**Which of the crystals that contain barium reaches a target maximum zone-centre phonon frequency without LO shift**

We search among 9 crystals that contain barium for one with a maximum zone-centre phonon frequency without LO shift of 111 cm⁻¹ within 20 cm⁻¹, computing one candidate at a time with PBEsol+D3 in SIESTA. We take the mean nearest-neighbour distance of each candidate from earlier calculations and collect it in the table below.

```json
[
  {"candidate": "BaIF", "structure": "P4/nmm", "mean nearest-neighbour distance (Å)": 2.947},
  {"candidate": "Ba2GeO4", "structure": "I4/mmm", "mean nearest-neighbour distance (Å)": 2.154},
  {"candidate": "BaBrF", "structure": "P4/nmm", "mean nearest-neighbour distance (Å)": 2.871},
  {"candidate": "BaI2", "structure": "Pnma", "mean nearest-neighbour distance (Å)": 3.457},
  {"candidate": "BaF2", "structure": "fluorite", "mean nearest-neighbour distance (Å)": 2.656},
  {"candidate": "BaSrO4", "structure": "Cmmm", "mean nearest-neighbour distance (Å)": 1.859},
  {"candidate": "BaClF", "structure": "P4/nmm", "mean nearest-neighbour distance (Å)": 2.796},
  {"candidate": "BaBr2", "structure": "Pnma", "mean nearest-neighbour distance (Å)": 3.229},
  {"candidate": "BaNa3LuSe4", "structure": "P-43m", "mean nearest-neighbour distance (Å)": 2.785}
]
```

Among crystals that contain barium, a larger mean nearest-neighbour distance has mostly gone together with a lower maximum zone-centre phonon frequency without LO shift in earlier results, and the search makes use of this.

1. For BaClF, the first candidate, we obtain a maximum zone-centre phonon frequency without LO shift of 287 cm⁻¹.
2. Since the result is too high, we go to a larger mean nearest-neighbour distance: BaBr2, at 3.229 Å, gives 141 cm⁻¹.
3. A straight line through the last two results puts the target at a mean nearest-neighbour distance of about 3.318 Å. Among the remaining candidates BaI2 comes nearest (3.457 Å), and it gives 116 cm⁻¹.

That is within the tolerance, so the search has found its crystal.